# Screening crystals of space group Pm-3n for a target elastic constant C12

One candidate at a time, the elastic constant C12 of 13 crystals of space group Pm-3n is calculated with r2SCAN in the unnamed plane-wave code until one lies within 4 GPa of 60 GPa. The table below lists the mean nearest-neighbour distance for each candidate, taken from earlier calculations.

```
candidate  mean nearest-neighbour distance (Å)
Nb3Ir                                    2.651
Co3As                                    2.335
Nb3Si                                    2.624
Hf3Ge                                    2.788
Ta3Si                                    2.624
Zr3Al                                    2.854
V3Si                                     2.408
Mo3Ge                                    2.540
AlW3                                     2.559
Nb3Ni                                    2.610
Ta3Al                                    2.667
Mo3Si                                    2.515
Cr3Si                                    2.306
```

Earlier results for crystals of space group Pm-3n show that those with a larger mean nearest-neighbour distance mostly have a lower elastic constant C12, and this guides the choice. The search opens with Co3As, which gives 107 GPa. With the result too high, AlW3 is chosen for its larger mean nearest-neighbour distance of 2.559 Å. It yields 131 GPa. The result for AlW3 moved away from the target, against the rule of thumb, so the mean nearest-neighbour distance is not all that counts. The search continues. With the result too high, Zr3Al is chosen for its larger mean nearest-neighbour distance of 2.854 Å. It yields 60 GPa. This crystal is the one the search was looking for, found after three runs.